## Mean nearest-neighbour distance as a selection criterion for crystals of space group P3m1

The task is to find, among 10 crystals of space group P3m1, one with a mean nearest-neighbour distance of 2.790 Å ± 0.040 Å. The candidates are calculated one after another with MACE-MPA-0 in MACE. The following table gives the known mean atomic mass of every candidate.

| candidate | mean atomic mass (u) |
|---|---|
| AlGa3P2N2 | 40.76 |
| AlCdCuO3 | 41.82 |
| Al2GaN3 | 27.62 |
| Ga2InP3 | 57.86 |
| TiAl2Mo3C2 | 51.71 |
| Si5SnC6 | 27.60 |
| AlWMoC | 79.70 |
| Sr3SnSe | 92.11 |
| TiSnS | 66.21 |
| In4Co3Au | 104.13 |

The choice is guided by a trend seen in earlier results for crystals of space group P3m1: where the mean atomic mass is higher, the mean nearest-neighbour distance is mostly larger.

First, TiAl2Mo3C2 is calculated, with a mean nearest-neighbour distance of 2.269 Å.

Since the value falls short of the target, we turn to a crystal with a higher mean atomic mass, Sr3SnSe (92.11 u). Its result is 3.229 Å.

The last two points, taken on a straight line, give about 73.64 u as the mean atomic mass for the target. The nearest remaining crystal is AlWMoC, at 79.70 u, and it yields 2.324 Å.

The search ends here without a result. According to the results so far and the rule that guided the search, the mean atomic mass of the wanted crystal should lie in the interval from 79.70 u to 92.11 u. No untried candidate has a mean atomic mass in that interval. The closest value, 3.229 Å, belongs to Sr3SnSe.